We look for a crystal with an effective hole mass of 0.217 mₑ, give or take 0.020 mₑ, among 9 crystals of space group Pmm2. The calculations use LDA in the unnamed plane-wave code and are done for one candidate at a time.

We start from known values. The band gap of each candidate has been calculated before, and the table shows the results.

\begin{tabular}{lr}
\hline
candidate & band gap (eV) \\
\hline
Cs2ZnPbBr6 & 1.8 \\
SrTiSeO2 & 1.1 \\
Cs2MgPbBr6 & 1.9 \\
Ta3SbO10 & 1.5 \\
AlGa3SbAs3 & 0.4 \\
Cs2CdPbBr6 & 0.5 \\
Zr2SnPbO6 & 1.5 \\
AlGa3SbP3 & 0.7 \\
SrTiSnPbO6 & 2.8 \\
\hline
\end{tabular}

Earlier calculations on crystals of space group Pmm2 show that the effective hole mass mostly increases with the band gap. This rule, which we apply only to crystals of space group Pmm2, guides the choice. The first candidate is Cs2MgPbBr6, and its effective hole mass comes out as 0.258 mₑ. Too high. We therefore choose Ta3SbO10, whose band gap is smaller (1.5 eV), and find 1.912 mₑ. The result for Ta3SbO10 moved away from the target, against the rule of thumb. So the band gap is not all that counts, and we continue. We are above the target, so we move to AlGa3SbAs3, with a smaller band gap of 0.4 eV. Its result is 0.084 mₑ. Drawing a straight line through the last two points, we expect the target near a band gap of 0.5 eV. The closest remaining candidate is Cs2CdPbBr6, at 0.5 eV, which yields 0.213 mₑ. We have found the crystal we were looking for, which ends the search.